Sought: the thickness of a hydrogen-capped film with (11-20) faces that brings the electron affinity of Si3Sn (P3m1) to 3.489 eV, within 0.020 eV. Each run uses r2SCAN in VASP. Before these calculations, all structures had been relaxed with PBE. The choice is limited to 6.1, 8.1, 10.1 and 12.2 Å, since calculations are possible at these settings and at no others.

Starting at 6.1 Å, the result is 3.011 eV. Since the first run already used an end setting and fell short, the remaining candidates all lie on one side of it. Of these, 8.1 Å was tried next and gave 3.151 eV. The result moved the right way, though not far enough. At 10.1 Å, the next run gives 3.363 eV. The step helped but fell short. Further on, at 12.2 Å, the result is 3.486 eV. That result is within the tolerance, and the search stops after four runs.